For GaInN2 (Cm), we look for the share of Ga replaced by Al that gives a lattice parameter c of 8.09 Å, accepting a deviation of 0.01 Å. The runs are done with SIESTA at the PBE+D3(BJ) level. Keep in mind that calculations are possible at 0, 33.3, 66.7 and 100 % and at no other settings.

The starting point is 100 %, with a result of 7.96 Å. Because the opening run was made at an extreme setting and already gave a value that is too low, the search can only move in one direction. We continue with 33.3 %, which yields 8.06 Å. The last two runs, joined by a straight line, point to roughly 13 %. At 0 %, the nearest setting available, the result is 8.09 Å. The target is reached within the tolerance after three runs, and the search is complete.